## Which value of the pressure gives GeO2 (P3_221) the wanted density

This section finds the pressure that gives GeO2 (P3_221) a density of 4.697 g/cm³, within 0.020 g/cm³. All runs used PBEsol as implemented in GPAW. Only 0, 1.5, 3 and 4.5 GPa are available as settings for the runs.

The first run, at 0 GPa, gives 4.244 g/cm³.

The current result is too low. Because pressure raises the density, the search moved to 3 GPa, which gave 4.567 g/cm³.

The linear estimate is 4.2 GPa. The nearest setting we can use is 4.5 GPa. It gives 4.711 g/cm³.

This lies within the tolerance, which ends the search after three runs.

The table below lists all runs in the order in which they were made.

| pressure (GPa) | density (g/cm³) |
|---|---|
| 0 | 4.244 |
| 3 | 4.567 |
| 4.5 | 4.711 |